The search concerned LaAlRu (Imma): at which biaxial strain in the (001) plane would its volume per atom be 20.664 Å³, within 0.020 Å³? It was carried out with PBE in VASP. Calculations could be performed at 0, +0.75, +1.5 and +2.25 %, and at these settings alone.

The first run, at 0 %, gave 20.193 Å³.

So far the result had been too low. It is known that stretching a crystal usually gives it more volume. The search therefore moved to +1.5 %, and this gave 20.502 Å³.

A linear estimate from the last two runs placed the target near +2.29 %. The run was made at the nearest available setting, +2.25 %, and gave 20.667 Å³.

The result was therefore close enough to the target of 20.664 Å³, and no further runs were made.